I ran PBEsol in the unnamed code to find the pressure at which TiSi2 (Cmcm) reaches a shortest interatomic distance of 2.399 Å. The tolerance was 0.001 Å. I can only run it at -2, -1, 0, 0.3, 0.7, 1.5, 3, 5, 7, 7.5, 10, 15, 30, 50, 75 and 100 GPa.

Starting at 100 GPa, I got 2.254 Å. The current value is too low. The relevant fact here is that pressure usually brings the atoms closer together. Following it, the next setting is 7 GPa. That run gives 2.376 Å.

The linear estimate from the last two runs is about −10.53 GPa. I used −2 GPa, the closest setting, and got 2.399 Å. That result meets the target within the tolerance. No further runs are needed.